The question here is at which biaxial strain in the (0001) plane the mean nearest-neighbour distance of BN (R3m) comes within 0.002 Å of 1.460 Å. I answered it with r2SCAN+rVV10 calculations in VASP. I can only run the calculation at the following settings: -1, 0, +1 and +2 %.

At 0 %, the first run gives 1.445 Å.

The current value is too low. From physics, stretching a crystal usually moves its atoms apart. The next setting is therefore +1 %, and there the value is 1.459 Å. With this result the search is finished, after two runs in total.